# Selecting among point defects in crystals that contain molybdenum by change in volume per atom

We search 12 point defects in crystals that contain molybdenum for one with a change in volume per atom of -0.86 %. A deviation of up to 0.20 % is accepted. Each candidate is calculated in turn with MACE-MPA-0+D3(BJ) in MACE 0.3.16. The distance to the site's neighbours of every candidate is known from earlier calculations. It is shown below.

| candidate | crystal structure | defect | mean distance to neighbours (Å) |
|---|---|---|---|
| WMo3Se2S6 | P3m1 | Br-doped, cell of 36 atoms | 2.62 |
| Mo4Se7S | R3m | I-doped, cell of 24 atoms | 2.75 |
| Mo4TeSe5S2 | P3m1 | N-doped, cell of 36 atoms | 2.04 |
| MoSeS | P-6m2 | 25% N | 2.04 |
| WMoS4 | Pmmn | 12.5% Al | 2.38 |
| Mo2TeSe3 | P-6m2 | Br-doped, cell of 36 atoms | 2.63 |
| WMo3Te2Se6 | P3m1 | Br-doped, cell of 36 atoms | 2.66 |
| WMo2S6 | Cm | Bi-doped, cell of 27 atoms | 2.66 |
| MoTeS | P-3m1 | As-doped, −0.8% biaxial strain in the (0001) plane, cell of 24 atoms | 2.56 |
| W2Mo2Te3Se5 | P3m1 | V-doped, cell of 36 atoms | 2.58 |
| MgMoO4 | P2/c | Ag-doped, cell of 24 atoms | 2.23 |
| W3MoSe8 | Pmm2 | S-doped, cell of 24 atoms | 2.45 |

We use a rule from earlier results for point defects in crystals that contain molybdenum. In these crystals, the change in volume per atom mostly rises with the distance to the site's neighbours. So a larger distance to the site's neighbours points to a larger change in volume per atom. The first crystal tried is Br-doped WMo3Se2S6. The result is 0.69 %. This result is too high. A crystal with a smaller distance to the site's neighbours is tried next. That is S-doped W3MoSe8, with a distance to the site's neighbours of 2.45 Å. It gives -0.77 %. This crystal meets the target within the tolerance. No further candidates are needed.